Our goal is a crystal with an electron affinity of 1.9 eV, within 0.1 eV, chosen from 12 films with (110) faces. The calculations use PBE in GPAW, and we run them for one candidate at a time.

The table below lists the mean nearest-neighbour distance of each candidate, known from earlier calculations.

\begin{tabular}{lrrr}
\hline
candidate & crystal structure & film & mean nearest-neighbour distance (Å) \\
\hline
NaCl(110) & rock salt & 10.0 Å & 2.7659 \\
LiGaS2(110) & I-42d & 8.0 Å & 2.2927 \\
SiO2(110) & I-4 & 12.5 Å & 1.6161 \\
ZnF2(110) & rutile & 10.2 Å & 2.0142 \\
BeS(110) & zinc blende & 10.3 Å & 2.0712 \\
K6BrCl5(110) & P2/m & 7.9 Å & 2.9600 \\
ZnCl2(110) & I-42d & 8.3 Å & 2.2288 \\
K2SiBrF5(110) & – & 12 Å, Br at the surface & 2.0479 \\
BN(110) & zinc blende & 16.7 Å & 1.5447 \\
KNaCl2(110) & – & 9 Å, Na at the surface & 2.8662 \\
ZnSe(110) & zinc blende & 6.1 Å & 2.4298 \\
Sr3Ca6BiAs2P3(110) & – & 9 Å, As at the surface & 2.8926 \\
\hline
\end{tabular}

Earlier calculations on films with (110) faces show a trend that guides our choice: crystals of this kind with a larger mean nearest-neighbour distance mostly have a smaller electron affinity. We start with SiO2(110), whose electron affinity comes out as 4.4 eV. Since the value exceeds the target, the next candidate should have a larger mean nearest-neighbour distance. The calculation for NaCl(110), whose mean nearest-neighbour distance is 2.7659 Å, gives 2.0 eV. Because this result is within the tolerance, this crystal is the one we were looking for.